We screen 14 crystals of space group C2/m for a formation energy of -1.014 eV/atom, within 0.100 eV/atom, calculating one candidate after another with LDA in CP2K 2026.2. Earlier calculations provide the mean nearest-neighbour distances below for the candidates.

| candidate | mean nearest-neighbour distance (Å) |
|---|---|
| Sc2O3 | 2.01 |
| Sc3In2N5 | 2.21 |
| Ca2Mg4Te3S3 | 2.78 |
| Pb5Te4S | 3.09 |
| Bi4PIO4 | 2.42 |
| Sc2Ti2O7 | 1.85 |
| Zn3SiGe2N6 | 1.99 |
| Sc5InN6 | 2.18 |
| Ga2Sb2Te3Se3 | 2.71 |
| Cd2Ag3BiO6 | 2.08 |
| Ca2Si2Te3S3 | 2.51 |
| Mo2SeS3 | 2.40 |
| Ga2Te2Se | 2.57 |
| Sc3AlN4 | 2.14 |

The choice is guided by earlier results for crystals of space group C2/m: where the mean nearest-neighbour distance is larger, the formation energy is mostly higher as well.

First, Ga2Te2Se is calculated: -0.197 eV/atom. Since the value exceeds the target, Bi4PIO4 follows, with a smaller mean nearest-neighbour distance (2.42 Å) and a result of -0.877 eV/atom. A straight line through the last two points meets the target at a mean nearest-neighbour distance of about 2.39 Å, so Mo2SeS3 (2.40 Å) is next. It gives -0.998 eV/atom. This lies within tolerance, so this crystal is the one sought.